We search 11 crystals that contain scandium for a band gap of 1.050 eV, within 0.200 eV. One candidate is calculated at a time, with r2SCAN in the unnamed plane-wave code. Below is the mean nearest-neighbour distance for each candidate. These values come from earlier calculations.

| candidate | mean nearest-neighbour distance (Å) |
|---|---|
| ScAlIn4As2N4 (P3m1) | 2.2241 |
| Sc2AsPO8 (I-4m2) | 1.7013 |
| ScAuGe (P6_3mc) | 2.6758 |
| ScZn2Te3Cl (P-6m2) | 2.7705 |
| Sc2SeC (R3m) | 2.2454 |
| LiSc (P4/nmm) | 3.1177 |
| Sc3AlN4 (Cmmm) | 2.1748 |
| ScVPb2O6 (Amm2) | 1.9491 |
| Sc3AlBN5 (Cm) | 1.8693 |
| LaScO3 (Pnma) | 2.1567 |
| ScAsO4 (I-4) | 1.7227 |

The choice follows a trend seen in earlier results for crystals that contain scandium. When the mean nearest-neighbour distance is larger, the band gap is mostly smaller.

The first candidate is Sc2AsPO8. Its band gap comes out as 5.037 eV. Too high. We pick a candidate with a larger mean nearest-neighbour distance, ScAuGe (2.6758 Å). The result is 0.000 eV. Below the target, so we move to a smaller mean nearest-neighbour distance. Sc2SeC has 2.2454 Å and gives 1.023 eV. This crystal meets the target of 1.050 eV. The search ends here.